We want the biaxial strain in the (111) plane that brings the volume per atom of MgZn3S4 (P-43m) to 20.18 Å³. A deviation of up to 0.02 Å³ is accepted. The runs use PET-MAD-S 1.6, in UPET 0.3.1. We can only run the calculations at -1.5, -1, -0.5 and 0 %.

Run one, at -1.5 %, returns 19.92 Å³. The current value is too low. It is known that stretching a crystal usually gives it more volume. This points towards -0.5 %, which gives 20.19 Å³. The result falls within the tolerance. No further runs are needed. For a more precise answer, interpolate between the runs. Exactly 20.18 Å³ corresponds to about -0.537 %.